Choosing biaxial strain in the (001) plane to set the volume per atom of PdPbBi (I4mm)

At which biaxial strain in the (001) plane does the volume per atom of PdPbBi (I4mm) reach 24.354 Å³, within 0.020 Å³? I answer this with PBE+D3(BJ) calculations in VASP. Available settings: 0, +0.5, +1 and +1.5 %. Calculations at other settings are not possible.

The first run, at 0 %, gives 23.987 Å³. My current result is too low, and stretching a crystal usually gives it more volume. I therefore chose +1 % and obtained 24.230 Å³.

Fitting a straight line to the last two runs, I expect the target near +1.51 %. The run at +1.5 %, the nearest option, gives 24.352 Å³. The value is close enough to 24.354 Å³, so I end the search after three runs.